At which pressure does the mean nearest-neighbour distance of ZrHf (Cmmm) reach 3.069 Å, within 0.002 Å? PBE calculations in GPAW answer this. The answer is limited to the computed settings, which are 0, 1.5, 3 and 4.5 GPa.

The first run, at 1.5 GPa, gives 3.084 Å. The current result is too high, and pressure usually brings the atoms closer together. The search therefore moves to 4.5 GPa. This gives 3.055 Å.

The last two results, joined by a straight line, point to about 3.1 GPa. At 3 GPa, the nearest setting, the result is 3.069 Å. This is within the tolerance of the target, and the search ends after three runs.